# Searching films that contain cadmium for a wanted band gap

The goal here is to find, among 8 films that contain cadmium, one with a band gap of 2.046 eV, within 0.100 eV. Candidates were calculated one after another with r2SCAN+D3(BJ) in the unnamed plane-wave code. The mean nearest-neighbour distance of each candidate is known from earlier calculations and listed below.

```
candidate,crystal structure,film,mean nearest-neighbour distance (Å)
BaCdPF(100),P4/nmm,8.7 Å,2.5626
CdCN2(11-20),R-3m,8.8 Å,1.4857
CdF2(110),fluorite,3.8 Å,2.2249
Sc2CdCu3Si3(10-10),–,"11 Å, Cd at the surface",2.5256
Zn4CdTe4Se(100),Imm2,6.4 Å,2.5407
CdSO4(100),Pmn2_1,6.5 Å,1.6002
ScInCdO4(11-20),R3m,8.5 Å,2.0796
HfCd(110),P4/nmm,6.4 Å,3.0143
```

The choice is guided by earlier results for films that contain cadmium. In these, crystals with a larger mean nearest-neighbour distance mostly have a smaller band gap.

First in line is Sc2CdCu3Si3(10-10). Its band gap is 0.000 eV. The value falls short, which points to a crystal with a smaller mean nearest-neighbour distance. Next is CdSO4(100) (1.6002 Å), giving 3.658 eV. Drawing a straight line through the two most recent results gives a mean nearest-neighbour distance of roughly 2.0080 Å. Among those left, ScInCdO4(11-20) (2.0796 Å) is nearest, and its result is 2.021 eV. So this is the crystal we were after, and no further candidates need checking.